Reaching a target minimum direct gap in Si3N4 (Fd-3m) by adjusting the shear strain between [001] and [110]

We seek the shear strain between [001] and [110] at which Si3N4 (Fd-3m) has a minimum direct gap of 3.17 eV, to within 0.04 eV. The answer comes from PBE calculations run in Quantum ESPRESSO. The accessible settings are limited to 0, +1.8, +3.6 and +5.4 %.

The search begins at 0 %, which yields 3.38 eV. The opening run, at an outermost setting, returned a value above the target. All remaining candidates lie on one side of it. The search continues with +3.6 %, which gives 2.92 eV. A linear estimate based on the two most recent runs gives about +1.6 %. The nearest setting available is +1.8 %, and the result there is 3.17 eV. The target of 3.17 eV is thus met within the tolerance. The search ends after three runs.